# Picking from crystals of space group P4/mmm the crystal closest to a target Debye temperature

Target: a Debye temperature of 472.12 K, give or take 20.00 K. Candidates: 16 crystals of space group P4/mmm. Method: SevenNet-l3i5 in SevenNet, one crystal per run. From earlier calculations, the mean nearest-neighbour distance of each candidate is already known:

```
candidate   mean nearest-neighbour distance (Å)
Mg2TeS                                    2.797
LaScAl2O6                                 2.013
Sc2ZnAl                                   2.890
CsRbBr2                                   3.702
Ba3ZrHf2O9                                2.278
Co2Ni5Pt                                  2.499
TiCrN2                                    2.090
CaSnPb2                                   3.470
Ni5Pd2Pt                                  2.583
LaAl2BiO6                                 2.059
Ba2TaCoO6                                 2.161
HfTaC2                                    2.273
Cu6SnSb                                   2.731
BaMg4Si3                                  2.784
BaSrNb2O6                                 2.223
RbLaHf2S6                                 2.673
```

Earlier results on crystals of space group P4/mmm link the two properties. Where the mean nearest-neighbour distance is larger, the Debye temperature is mostly lower, and this guides which candidate to try.

BaMg4Si3 first. Its Debye temperature is 328.11 K.

Too low. So next a crystal with a smaller mean nearest-neighbour distance: Ba3ZrHf2O9, whose mean nearest-neighbour distance is 2.278 Å. It gives 479.19 K.

That fits, so the search stops with this crystal after two runs.